## Adjustment of biaxial strain in the (001) plane to obtain a given band gap in Ti3SiO8 (C2/m)

This section determines the biaxial strain in the (001) plane at which the band gap of Ti3SiO8 (C2/m) reaches 3.022 eV, within 0.010 eV. The question is answered by calculations with G0W0@PBE in VASP 6.6.1. The calculations rest on crystal structures obtained beforehand by relaxation with PBEsol. The set of permitted settings comprises -2, -1, 0, +1 and +2 % and nothing beyond these.

The search begins at 0 %, where the result is 2.893 eV.

This value is too low, and a single run does not indicate in which direction to proceed. A second run is therefore made at +1 %, giving 2.820 eV.

A linear estimate based on the last two results places the target near -1.8 %. The run is therefore made at -2 %, the closest available setting, and yields 3.021 eV.

The result is therefore close enough to the target of 3.022 eV, and the search ends after three runs.